The target was an in-plane stress of -0.7 GPa, within 0.1 GPa, for AlP (zinc blende), to be reached by choosing the biaxial strain in the (110) plane. The calculations were done with SevenNet-0 in SevenNet 0.13.0. The settings open to the runs were limited to -1, -0.5, +0.5 and +1 %.

The starting point was +1 %, where the value came out as 1.4 GPa.

The last value was too high. The next setting, +0.5 %, was taken from the side indicated by the fact that more stretching needs more tensile stress, and the run gave 0.7 GPa.

From the last two runs, a linear estimate placed the target near -0.50 %. The closest setting that could be used was -0.5 %, where the value was -0.7 GPa.

The result matched the target of -0.7 GPa within the tolerance, and no further runs were made.

Every run mentioned above appears in the table below, in the order it was made.

```
strain (%)  in-plane stress (GPa)
1                             1.4
0.5                           0.7
-0.5                         -0.7
```